Candidates among crystals of space group I4/mmm for a set density of states near the Fermi level

Which of 9 crystals of space group I4/mmm has a density of states near the Fermi level of 0.326 states/eV per atom, within 0.020 states/eV per atom? The density of states near the Fermi level is calculated for one candidate at a time with rev-vdW-DF2 in CP2K 2026.2. The calculations start from structures that had already been relaxed with r2SCAN. The mean atomic mass of each candidate is known in advance and given below.

<table>
<tr><th>candidate</th><th>mean atomic mass (u)</th></tr>
<tr><td>BaRh2Sb2</td><td>117</td></tr>
<tr><td>BaRh2Bi2</td><td>152</td></tr>
<tr><td>Ti3VC4</td><td>30</td></tr>
<tr><td>Ti3WC4</td><td>47</td></tr>
<tr><td>Hf4N3</td><td>108</td></tr>
<tr><td>BaRh2P2</td><td>81</td></tr>
<tr><td>Al2Cu</td><td>39</td></tr>
<tr><td>V8Au</td><td>67</td></tr>
<tr><td>BaRh2As2</td><td>99</td></tr>
</table>

In earlier results on crystals of space group I4/mmm, the density of states near the Fermi level was mostly higher for those with a higher mean atomic mass. This trend guides the choice.

BaRh2P2 is calculated first and gives 0.689 states/eV per atom. To bring the value down, the next choice has a lower mean atomic mass: Ti3VC4, with 30 u, giving 0.326 states/eV per atom. The result meets the target, so this crystal ends the search.